Using VASP 6.6.1 with HSE03, we calculate the band gap of one candidate at a time until one of the 12 crystals that contain lead comes within 0.1 eV of 1.3 eV. Before these calculations, the structures had been relaxed with rev-vdW-DF2, which is not the method used for the values here. The mean atomic mass of all candidates is known beforehand and is given in the table.

| candidate | structure | mean atomic mass (u) |
|---|---|---|
| SnPb3O4 | Imma | 100.5 |
| PbSe | rock salt | 143.1 |
| GePbO2 | P4/nmm | 78.0 |
| Sn3PbO4 | Cm | 78.4 |
| ZnPbSeS | P-6m2 | 95.9 |
| SrPbPI | R3m | 113.2 |
| SnPb3O4 | I4mm | 100.5 |
| PbSe | CsCl type | 143.1 |
| PbSe | Cmcm | 143.1 |
| PbS | rock salt | 119.6 |
| SnPb3O4 | P4mm | 100.5 |
| TiPbCl6 | R3 | 58.5 |

The search is guided by a trend seen in earlier results for crystals that contain lead, where a higher mean atomic mass mostly goes with a smaller band gap.

We begin with GePbO2, which gives 2.0 eV.

Too high. We therefore choose SnPb3O4 (Imma), with a higher mean atomic mass of 100.5 u, and obtain 1.3 eV.

This crystal is the one we were looking for, since its result lies within the tolerance of the target.